Goal: find, among 12 crystals of space group R-3m, a crystal whose volume per atom is 26.758 Å³ within 0.500 Å³. Calculations use PBE+D3(BJ) in VASP, one candidate at a time. For guidance, the table gives the known mean atomic mass of every candidate.

```
candidate	mean atomic mass (u)
As8Te9	102.81
MgBr2	61.37
Ca2O	32.05
Sb8Te9	124.85
PbBi6Te10	161.00
Sc2In2Te3	100.34
AlAuI4	121.93
Ca3As2O8	30.62
Bi8Te9	165.90
Sb10S3	101.06
Tl2O	141.59
In3Te4	122.12
```

Earlier results for crystals of space group R-3m show that those with a higher mean atomic mass mostly have a larger volume per atom. This guides the choice among the candidates.

A first calculation on Sc2In2Te3 returns 29.502 Å³.

With the value too high, MgBr2 comes next for its lower mean atomic mass of 61.37 u, and it gives 26.464 Å³.

That matches the target within tolerance, and the search ends with this crystal.